The aim is to find the biaxial strain in the (001) plane that gives LaAs (rock salt) a volume per atom of 29.068 Å³, within 0.090 Å³. This is worked out with a series of calculations using PBE in VASP. The possible settings are -3.6, -2.4, -1.2 and 0 %. Runs at other values are not an option.

A first calculation at -2.4 % yields 28.486 Å³. Physics gives a clear hint here, since stretching a crystal usually gives it more volume. As the value so far is too low, the next step is -1.2 %, which yields 29.083 Å³. That is within the tolerance, so the search ends here after two runs.